Out of 12 films that contain oxygen, which one has an electron affinity of 5.665 eV, within 0.100 eV? We calculate electron affinity one candidate at a time with LDA in GPAW.

Earlier calculations give us the band gap for each candidate, listed here:

```
candidate          crystal structure                     film  band gap (eV)
HfO2(100)                   P4_2/nmc                    8.8 Å          3.256
TiO2(001)                   I4_1/amd                    9.5 Å          1.448
SiO2(001)                   P4_32_12                   15.5 Å          3.801
MgSnO3(11-20)                    R-3                   10.5 Å          1.405
MgCd2Sn3O9(0001)                   –  15 Å, Mg at the surface          1.680
ZnO(100)                    P4_2/mnm                    8.3 Å          1.138
YClO(101)                     P4/nmm                    9.9 Å          4.205
ZrHfO4(001)                   P2_1/c                    5.3 Å          3.496
BaSrCuBrO2(11-20)                R3m                    8.2 Å          1.545
AlInCu2O4(010)                  C2/m                    7.5 Å          0.342
YTaO4(010)                      P2/c                    5.4 Å          4.708
SrO(110)                   rock salt                    7.2 Å          1.950
```

In films that contain oxygen, the trend from earlier results is that the electron affinity is mostly smaller where the band gap is larger. We'll let that guide the choice.

Starting with ZrHfO4(001), the result is 3.518 eV.

Since the result is below the target, we pick MgSnO3(11-20) with its smaller band gap of 1.405 eV. That gives 5.684 eV.

So this is the crystal we were looking for.